Calculations with PBEsol in SIESTA were run for Sr2ZrSnO6 (P4/m) to find the biaxial strain in the (110) plane giving a minimum direct gap of 3.387 eV, within 0.009 eV. Calculations were possible only at -1, -0.5, 0, +0.5 and +1 %, so the search was restricted to these settings.

The first run, at 0 %, gave 3.487 eV. This came out too high, but one run alone did not show the direction, so a second run followed at +1 %, giving 3.387 eV. This was close enough to the target, and we stopped the search at that point.